Using GPAW 26.7.0 with r2SCAN, we search for the biaxial strain in the (001) plane at which the minimum direct gap of GaIn3P4 (Pmm2) comes to 1.289 eV within 0.010 eV. The crystal structures had been relaxed beforehand with PBEsol. Runs are only possible at the following settings: -1.5, 0, +1.5 and +3 %.

A first calculation at +3 % yields 0.975 eV. Next came 0 %, which gave 1.254 eV. It was chosen because the first run, made at the outermost setting, had produced a value that was too low, leaving only the settings on one side. The last step went the right way but not far enough, so we continue to -1.5 %. It gives 1.291 eV. Since this lies within the tolerance, no further runs are needed. An interpolation between the runs places the exact value of 1.289 eV at roughly -1.42 %.